**Setting pressure so that YSe (rock salt) has the wanted lattice parameter a**

Which pressure gives YSe (rock salt) a lattice parameter a of 5.68 Å, within 0.01 Å? Each run is an r2SCAN calculation in VASP. Runs are limited to 0, 1, 2, 3 and 4 GPa.

Run 1 at 0 GPa yields 5.76 Å. So far the result is too high. Because pressure usually shortens the lattice parameters, the search moves to 1 GPa. The result there is 5.74 Å.

The last two points put the target near 4.0 GPa on a straight line. Run at 4 GPa, the nearest available, gives 5.68 Å. That lies close enough to the target of 5.68 Å, and the search stops here after three runs.

Each run from the text above is listed below in the sequence in which it was done.

\begin{tabular}{lr}
\hline
pressure (GPa) & a (Å) \\
\hline
0 & 5.76 \\
1 & 5.74 \\
4 & 5.68 \\
\hline
\end{tabular}